Which of 11 crystals of space group R3m that contain oxygen reaches a band gap of 0.81 eV, within 0.08 eV? We answer this with LDA in CP2K, calculating one candidate at a time.

Earlier calculations give the formation energy of each candidate, listed below.

| candidate | formation energy (eV/atom) |
|---|---|
| MgAlGa3CdO8 | -2.332 |
| ScFeSb2O6 | -1.947 |
| InPO3 | -1.774 |
| Al2O3 | -3.282 |
| PbTiO3 | -2.585 |
| YInCdO4 | -2.211 |
| ZnAlInO4 | -2.305 |
| AlInO3 | -2.142 |
| ScAlSb2O6 | -2.424 |
| ScInCdO4 | -2.305 |
| MgZn3O4 | -1.907 |

This trend holds for crystals of space group R3m that contain oxygen in earlier results: as the formation energy gets higher, the band gap mostly gets smaller. It guides which candidate comes next.

1. The first candidate is Al2O3, with a band gap of 4.40 eV.
2. The result exceeds the target. We pick ScFeSb2O6, with a higher formation energy of -1.947 eV/atom, and obtain 0.83 eV.

That matches the target of 0.81 eV within the tolerance, and the search ends after two runs.